The workflow calculates the maximum zone-centre phonon frequency without LO shift of 12 crystals that contain silver, one at a time. It stops when a result lies within 10.00 cm⁻¹ of 3510.90 cm⁻¹. The calculations use PBEsol in VASP. The table below gives the known mean atomic mass of each candidate.

```
candidate,mean atomic mass (u)
LiAg2PS4 (I-42m),48
TiAg3 (P6_3/mmc),93
MgAg3 (Cu3Au type),87
AlAg (P2/m),67
CoCu2Ag (P-6m2),73
K2InAgF6 (Fm-3m),41
In2AgAuS4 (I-4),83
NaAgH2O2 (Pma2),27
Ag3As (Pmm2),100
BaAg2As2 (I4/mmm),101
Cd2AgAu (Heusler),132
GaAg (WC type),89
```

Among crystals that contain silver, a higher mean atomic mass mostly goes with a lower maximum zone-centre phonon frequency without LO shift. The search uses this to choose the next candidate.

Candidate one is LiAg2PS4. It yields 496.49 cm⁻¹. The target is higher than this result. The next choice is NaAgH2O2, whose mean atomic mass is lower, at 27 u. It gives 3510.71 cm⁻¹. The sought crystal has been found. No further candidates are checked.